My target is a formation energy of -0.95 eV/atom for Cs4SnS4 (P-43m), with a tolerance of 0.01 eV/atom. I vary the share of S replaced by Te and calculate each setting with PBEsol in VASP. Runs are possible only at 0, 25, 50, 75 and 100 %, so the answer has to come from these settings.

My first calculation was at 75 %. The result is -0.85 eV/atom. The value is above the target, and with a single point I cannot tell which way to move. I tried 25 % next and got -0.95 eV/atom. Since this is within the tolerance, no further runs were needed.